**Finding the biaxial strain in the (100) plane that gives CrW2MoN4 (Cm) the wanted density**

This search looks for the biaxial strain in the (100) plane that gives CrW2MoN4 (Cm) a density of 12.07 g/cm³, within 0.03 g/cm³. All runs use PET-OMat-S in UPET. Only a fixed set of settings is available for runs, namely -1.5, -0.75, 0, +0.75 and +1.5 %.

Starting at 0 %, we get 12.23 g/cm³. Given that stretching a crystal usually lowers its density, and with the last value too high, the search moves on to +1.5 %. That run gives 11.97 g/cm³. A linear estimate based on the last two runs lands at about +0.92 %. The run at the nearest setting, +0.75 %, gives 12.09 g/cm³. This falls inside the tolerance, so the search is finished.